The aim is to find, among 12 crystals that contain arsenic, a crystal whose shear modulus is 42.5 GPa within 1.0 GPa. We use r2SCAN in the unnamed plane-wave code and calculate one candidate at a time. From earlier calculations, the candidates have the following mean nearest-neighbour distances.

| candidate | structure | mean nearest-neighbour distance (Å) |
|---|---|---|
| CdSnAs2 | I-42d | 2.634 |
| Al2AsP | R3m | 2.395 |
| CdPbAs2 | I-42d | 2.675 |
| Al2Ga2AsP3 | Fmm2 | 2.377 |
| AlGa3Bi3As | Pmm2 | 2.655 |
| B6AsN5 | Cm | 1.606 |
| AlInAs2 | P-4m2 | 2.514 |
| AlAs | rock salt | 2.629 |
| In6SbAsP4 | C222 | 2.597 |
| Ga6Sb3AsP2 | Pmm2 | 2.501 |
| Ga6Sb3As2P | P3m1 | 2.501 |
| GaAlAs2 | P-4m2 | 2.456 |

In earlier results for crystals that contain arsenic, a larger mean nearest-neighbour distance usually came with a lower shear modulus. The search makes use of this. We start with Al2AsP, which gives 48.2 GPa. This is too high, so we go to a crystal with a larger mean nearest-neighbour distance: GaAlAs2, whose mean nearest-neighbour distance is 2.456 Å. It gives 46.1 GPa. We need a lower value, so we choose Ga6Sb3AsP2 with its larger mean nearest-neighbour distance of 2.501 Å. It gives 42.0 GPa. This crystal meets the target of 42.5 GPa, so the search stops after three runs.